We calculate the bulk modulus of 13 crystals that contain indium one by one with MACE-MPA-0 in MACE until one reaches 115 GPa within 5 GPa.

For each candidate, the mean nearest-neighbour distance is already known from earlier calculations:

```
candidate,mean nearest-neighbour distance (Å)
Y2Sc4AlInN8 (Fmmm),2.23
GaIn2Tl2Sb5 (Imm2),2.81
Al2Ga3InP3N3 (P31m),2.08
Al4In2As5P (Cm),2.48
YSc3InN5 (Imm2),2.28
Ti4AlInO2 (P-6m2),2.31
ScIn2Cu3O6 (P-3m1),1.94
Ga4InP5 (I-4),2.41
AlGa6InO12 (P1),1.88
AlInAg2O4 (P-31m),2.03
In3Sn (I4/mmm),3.37
GaIn4Sb5 (R3m),2.81
InNi6Sn (P4/mmm),2.63
```

Earlier results for crystals that contain indium show that those with a larger mean nearest-neighbour distance mostly have a lower bulk modulus, and this guides the choice. For Ga4InP5, the first candidate, we get 78 GPa. The last value lies below the target, so the next candidate needs a smaller mean nearest-neighbour distance. We choose Al2Ga3InP3N3 (2.08 Å), which gives 88 GPa. We are below the target and move to a smaller mean nearest-neighbour distance: AlGa6InO12, at 1.88 Å, yields 139 GPa. By linear estimate from the last two results, the target lies near a mean nearest-neighbour distance of 1.97 Å. The closest remaining candidate, ScIn2Cu3O6 at 1.94 Å, gives 117 GPa. This crystal meets the criterion, and the search closes.